The strain along [111] under uniaxial stress is varied until the calculated uniaxial stress of TbN (rock salt) comes within 0.50 GPa of 2.47 GPa. All runs use PET-OMat-S in UPET. No settings other than -1.6, -0.8, +0.8 and +1.6 % are accessible to calculation.

The first run, at +1.6 %, gives 4.58 GPa.

At this stage the result was too high. It is known that more stretching needs more tensile stress. Accordingly, the search moved to -0.8 %, where the calculated value was -2.24 GPa.

The straight line through the two most recent points crosses the target at about +0.86 %. A run at +0.8 %, the nearest available setting, gives 2.34 GPa.

This satisfies the tolerance. In total the search comprised three runs.